Picking one of the crystals of space group Im-3 by its lattice parameter a

Among 11 crystals of space group Im-3, I looked for one with a lattice parameter a of 7.86 Å to within 0.10 Å. The calculations were done with PBE in VASP, one candidate at a time.

Below, each candidate is listed with its mean atomic mass, which was known beforehand.

| candidate | mean atomic mass (u) |
|---|---|
| LaCo4P12 | 44 |
| SmNi4As12 | 76 |
| LaCo4Sb12 | 108 |
| HoCo4Sn12 | 107 |
| TbNi4Sb12 | 109 |
| La12CdNi6 | 112 |
| YTi4Cu3O12 | 33 |
| LaFe4P12 | 43 |
| La12Co6Pb | 117 |
| HoNi4Ge12 | 75 |
| La12InCo6 | 112 |

Earlier results for crystals of space group Im-3 show that those with a higher mean atomic mass mostly have a larger lattice parameter a, so I used that to guide the choice.

The first calculation, for TbNi4Sb12, gave 9.31 Å. That is too high, so the next candidate has a lower mean atomic mass: HoNi4Ge12, with 75 u. It gave 8.38 Å. Since the result is above the target, I moved to a lower mean atomic mass and took LaCo4P12 (44 u), which gave 7.82 Å. That matches the target of 7.86 Å within the tolerance, so this is the crystal I was looking for. It took three runs to find it.